**Selecting from crystals that contain zinc by bulk modulus**

Which of 10 crystals that contain zinc reaches a bulk modulus of 150 GPa, within 5 GPa? To answer this, the bulk modulus is computed with PBE in the unnamed code for one candidate at a time.

Earlier calculations already provide the mean nearest-neighbour distance for every candidate, and these values are collected in the following table.

| candidate | structure | mean nearest-neighbour distance (Å) |
|---|---|---|
| Mg3ZnO4 | P2/m | 2.1259 |
| Zn5TeSe3S | Imm2 | 2.4769 |
| HfTiV2Zn12 | I4/mmm | 2.7182 |
| TaZn2 | cubic Laves | 2.6557 |
| ZnNiSe2 | R-3m | 2.5428 |
| LiZnAs | half-Heusler | 2.5834 |
| MgZnSiGeO6 | R3 | 1.8635 |
| ZnHgSiTe4 | I-4 | 2.6160 |
| La4MgZn3 | Im-3m | 3.3001 |
| Mg2ZnCdTe4 | Pm | 2.7557 |

Earlier results for crystals that contain zinc indicate that a larger mean nearest-neighbour distance mostly goes with a lower bulk modulus, and the workflow uses this to choose among the candidates.

The first candidate is HfTiV2Zn12, whose bulk modulus comes out as 108 GPa.

Since the result lies below the target, a crystal with a smaller mean nearest-neighbour distance is taken next: Zn5TeSe3S, at 2.4769 Å, which gives 55 GPa.

Against the rule of thumb, the result for Zn5TeSe3S lies further from the target than before, so the mean nearest-neighbour distance does not account for everything. The search proceeds. Since the result lies below the target, a crystal with a smaller mean nearest-neighbour distance is taken next: MgZnSiGeO6, at 1.8635 Å, which gives 172 GPa.

The linear estimate from the last two results is a mean nearest-neighbour distance of about 1.9788 Å. Among those left, Mg3ZnO4 lies closest (2.1259 Å) and gives 153 GPa.

This crystal is therefore the one the search was looking for, and the search ends after four runs.